## A search over the biaxial strain in the (0001) plane for the density of Si3Ge3N8 (P-6)

Using PBEsol as run in Quantum ESPRESSO 7.5, calculations are performed for Si3Ge3N8 (P-6) at several values of the biaxial strain in the (0001) plane until its density lies within 0.01 g/cm³ of 4.38 g/cm³. It should be kept in mind that the runs are restricted to the settings -3, -2, -1 and 0 %.

At 0 %, the first run gives a value of 4.32 g/cm³.
So far the value is too low. Since stretching a crystal usually lowers its density, the next setting should lie on the side that corrects this, and -1 % was chosen. It gave 4.38 g/cm³.
With this result the target of 4.38 g/cm³ is met within the tolerance, and the search ends.